Goal: an electron affinity of 2.60 eV for Si2N2O (Cmc2_1), within 0.01 eV, by adjusting the thickness of a film with (110) faces. All runs use r2SCAN in VASP. Calculations can be run at 4.7, 9.4, 14.2 and 18.9 Å, but not at values in between or beyond these.

At 4.7 Å, the first calculation yields 3.05 eV.

Because the first run, at the end of the range, gave a value that was too high, I could only move in one direction. I chose 9.4 Å and obtained 2.69 eV.

Moving the same way again, I run at 14.2 Å, since the last step did not go far enough. The result is 2.62 eV.

That moved toward the target without reaching it. I continue in the same direction to 18.9 Å and get 2.60 eV.

That is within the tolerance, so the search stops here.